## Biaxial strain in the (001) plane as a route to a target mean nearest-neighbour distance in MgC2 (rutile)

At which biaxial strain in the (001) plane does the mean nearest-neighbour distance of MgC2 (rutile) reach 1.5612 Å, within 0.0008 Å? Calculations with PBEsol in the unnamed code answer this. Only -0.5, 0, +0.5 and +1 % are possible as settings for the runs.

The first setting is 0 %, and it gives 1.5511 Å.

So far the result is too low. It is known that stretching a crystal usually moves its atoms apart. This points to +0.5 % as the next setting, which gives 1.5563 Å.

A straight line through the last two points crosses the target at about +0.97 %. Of the available settings, +1 % is nearest. It gives 1.5615 Å.

This result is close enough to the target, so no further run is needed.